## Search over biaxial strain in the (0001) plane for a target volume per atom of HgPbTe2 (R3m)

At which biaxial strain in the (0001) plane does the volume per atom of HgPbTe2 (R3m) reach 38.813 Å³, within 0.090 Å³? PBE+D3(BJ) calculations in VASP answer this. Only 0, +1.2, +2.4 and +3.6 % are available as settings for the runs.

The first run, at 0 %, gives 37.552 Å³. So far the result is too low, and stretching a crystal usually gives it more volume. The search therefore moves to +2.4 % and obtains 38.572 Å³. Right direction, too small a step. The next run is further on, at +3.6 %, and gives 39.024 Å³. Result: no suitable setting. The target 38.813 Å³ falls between the results of the adjacent settings +2.4 % and +3.6 %, both outside the tolerance. Best is +3.6 %, with 39.024 Å³, and a linear estimate gives about +3.0 %.

For reference, the following table collects the runs described above in the order in which they were made.

| strain (%) | volume per atom (Å³) |
|---|---|
| 0 | 37.552 |
| 2.4 | 38.572 |
| 3.6 | 39.024 |